Task: find which of 12 crystals of three elements has a band gap of 3.69 eV, within 0.20 eV. The band gap is calculated for one candidate at a time with M06-SX in VASP. The crystal structures were relaxed with HSE06 beforehand.

Candidates and their known mean atomic masses:

```
candidate  structure  mean atomic mass (u)
VTlF8           Amm2                  40.7
Na2CO3      P6_3/mmc                  17.7
ScVO4       I4_1/amd                  26.6
ZnSiP2         I-42d                  38.9
CsPbI3          Pnma                 144.2
CdGeP2         I-42d                  61.7
MgCN2           R-3m                  16.1
Ca3SnO         Pm-3m                  51.0
AgNbO3          P4mm                  49.8
NaNbO3          P4mm                  32.8
Ca3SiO          Imma                  32.9
ZnSnP2         I-42d                  61.5
```

For crystals of three elements, earlier results link a higher mean atomic mass to a mostly smaller band gap. The next candidate is chosen on that basis.

First candidate: MgCN2. Calculated band gap: 5.72 eV.

Since the result is above target, Ca3SnO is chosen for its higher mean atomic mass of 51.0 u. It gives 0.42 eV.

A straight line through the last two results puts the target at a mean atomic mass of about 29.5 u. Of the remaining candidates, ScVO4 (26.6 u) is nearest. It gives 4.88 eV.

Linear estimate from the last two points: mean atomic mass about 33.1 u. The closest remaining candidate is Ca3SiO, at 32.9 u, which yields 0.67 eV.

Too low. Moving to a lower mean atomic mass, NaNbO3 (32.8 u) is calculated and yields 3.79 eV.

This is the crystal that was looked for, and the search ends.